The lattice parameter a of WTe2 (single layer) depends on the share of Te replaced by S. Using PET-OMat-S in UPET, we search for the setting that brings it to 3.2533 Å, within 0.0020 Å. Only the settings 0, 25, 62.5, 87.5 and 100 % can be used in the calculations.

At 100 %, the calculation yields 3.2423 Å. An extreme setting was tried first. Its result falls short of the target, which leaves settings on one side only. Next: 87.5 %, with 3.2473 Å. The last two runs suggest, by a linear estimate, a setting of about 73 %. The closest one available is 62.5 %, and it yields 3.2532 Å. The result falls within the tolerance, and the search stops after three runs.